Which of these 11 crystals that contain sulfur reaches a density of 5.302 g/cm³ (within 0.060 g/cm³)? We check one candidate after another with PBE calculations in VASP. We already have the mean atomic mass for each candidate, so we list it here:

| candidate | mean atomic mass (u) |
|---|---|
| MgSeS4 (F-43m) | 38.6 |
| MgZn3Se3S (P2_1) | 61.2 |
| GeS3 (Cu3Au type) | 42.2 |
| WTeS4 (Cmmm) | 73.3 |
| Zn4S3O (C2) | 46.7 |
| ZnS (P3m1) | 48.7 |
| Ga2GeSeS4 (I-42m) | 52.4 |
| In2S (P1) | 87.2 |
| InBS2 (P-3m1) | 47.4 |
| W4HS8 (Cm) | 76.4 |
| VMoS4 (F-43m) | 45.9 |

Earlier results for crystals that contain sulfur show that those with a higher mean atomic mass mostly have a higher density. We use that to pick the next candidate.

First up is GeS3, with a density of 3.979 g/cm³. Since that falls short, we go for a higher mean atomic mass. MgZn3Se3S, with a mean atomic mass of 61.2 u, gives 4.317 g/cm³. Too low, so the next candidate should have a higher mean atomic mass. We take W4HS8 (76.4 u) and get 6.266 g/cm³. A straight line through the last two results puts the target at a mean atomic mass of about 68.9 u. Of the candidates left, WTeS4 comes nearest (73.3 u), and it gives 5.332 g/cm³. This crystal meets the target of 5.302 g/cm³ within the tolerance, and the search ends.